PBEsol calculations in VASP 6.6.1 are used to find at which share of S replaced by Se the maximum zone-centre vibration frequency of CdS (zinc blende) equals 285.1 cm⁻¹, within 1.0 cm⁻¹. Calculations can be carried out only at the following settings: 0, 25, 50 and 75 %.

Starting at 25 %, the result is 277.3 cm⁻¹. A second run at 0 % is needed, as the value is too low and one point does not show the direction. It gives 285.7 cm⁻¹. With 285.7 cm⁻¹, the run at 0 % meets the target. In total, two runs were made.